This section determines the strain along [100] under uniaxial stress at which Ga4SbAsP2 (Amm2) attains a uniaxial stress of −2.955 GPa, within 0.400 GPa, using r2SCAN calculations carried out in the unnamed plane-wave code. Calculations are available at -3, -1.5, +1.5 and +3 % and at no other settings.

The first run, at −3 %, gives −4.033 GPa. With the current result too low, the next step follows from the fact that more stretching needs more tensile stress. That step is +1.5 %, and its value is 1.755 GPa. A linear estimate from the last two results puts the target near −2.2 %. The closest setting that can be used is −1.5 %, where the result is −1.944 GPa. For the target of −2.955 GPa, the search ends without a match. The adjacent settings −3 % and −1.5 % fall on either side of it, neither within the tolerance. Closest is −1.5 %, at −1.944 GPa, and a straight line between the two results meets the target near −2.2 %.